### Si7Ge (R3m): setting the strain normal to the plane by biaxial strain in the (0001) plane

For Si7Ge (R3m), runs with LDA in VASP search for the biaxial strain in the (0001) plane that brings the strain normal to the plane to 0.886 %, within 0.090 %. At settings other than -2, -1, +1 and +2 %, no runs can be done.

With +2 % as the starting point, the value is −0.866 %. The value so far is too low. Since a crystal that is stretched in a plane usually gets thinner across it, the next run moves to +1 %, which gives −0.453 %. Following a straight line through the last two runs leads to about −2.2 %. At −2 %, nearest to that, the result is 0.925 %. The target of 0.886 % is met within the tolerance, and the search is complete after three runs.